The exercise asked which of 14 crystals of space group P31m had an effective electron mass of 0.07 mₑ, within 0.01 mₑ. The effective electron mass was calculated with r2SCAN in VASP 6.6.1, one candidate at a time. Before the search, we gathered the minimum direct gap of each candidate from earlier calculations:

```
candidate       minimum direct gap (eV)
ZnCd5SeS5                         1.570
Sc3Al3Ga5BN12                     2.701
Si6GeC5                           1.864
Cs4Au6S5                          2.604
In5BN6                            0.432
Zn2CdHg3Se3S3                     0.527
Zn6Te5S                           1.595
Al5GaN6                           4.433
Al3Ga2InP6                        2.085
Si5SnC6                           2.807
Ca6Sb3Br2Cl                       1.883
ZnBe5Cd3Hg3S12                    1.204
YIn5N6                            0.816
Mg3Si2GeN6                        1.412
```

Earlier data on crystals of space group P31m showed a larger minimum direct gap mostly paired with a larger effective electron mass. The next candidate was chosen with this in mind.

1. The first candidate was ZnBe5Cd3Hg3S12, whose effective electron mass came out as 0.21 mₑ.
2. Being too high, the result led to the choice of In5BN6, a crystal with a smaller minimum direct gap of 0.432 eV, which yielded 0.07 mₑ.

The result was within the tolerance of the target, which identified this crystal as the one sought.